Al2O3 (R-3): steering its band gap with the biaxial strain in the (0001) plane

The task is to find the biaxial strain in the (0001) plane at which Al2O3 (R-3) has a band gap of 7.48 eV, within 0.04 eV. Calculations with mBJ, run in VASP, provide the answer. All geometries had first been relaxed with PBE, a different method from the one used here. The available runs cover -4.5, -3, -1.5 and 0 % and nothing in between.

At -3 %, the first calculation yields 8.05 eV. The value is above the target. One point gives no direction, so we try 0 % next and get 7.49 eV. The value meets the target of 7.48 eV within the tolerance. The search is complete after two runs.